**Control of the volume per atom of ThCr2B6 (Immm) by strain along [001] under uniaxial stress**

We determine, with r2SCAN in VASP, the strain along [001] under uniaxial stress at which ThCr2B6 (Immm) attains a volume per atom of 9.34 Å³ to within 0.01 Å³. The accessible settings are restricted to -3, -2, -1 and 0 %.

The first run, at 0 %, gives 9.45 Å³. The current value is too high, and stretching a crystal usually gives it more volume. The search therefore moves to -1 %, with 9.40 Å³. From a straight line through the last two points, the target lies near -2.2 %. The run at -2 %, closest to it, yields 9.34 Å³. This meets the target of 9.34 Å³ within tolerance, ending the search after three runs.